# Tuning the band gap of BaLiF3 (cubic perovskite) by pressure

For BaLiF3 (cubic perovskite) we search for the pressure that gives a band gap of 6.644 eV within 0.005 eV. Each run is a PBEsol calculation in VASP 6.6.1. Runs are possible only at 0, 2, 4, 6 and 8 GPa.

A first calculation at 0 GPa yields 6.610 eV. Because the first run already used an extreme setting and its value was too low, the search can only move in one direction. We tried 4 GPa next, which gives 6.667 eV. Fitting a straight line to the last two runs gives an estimate of about 2.4 GPa. We take 2 GPa, as close as we can get, and obtain 6.641 eV. That meets the target of 6.644 eV within the tolerance, so no further runs are needed.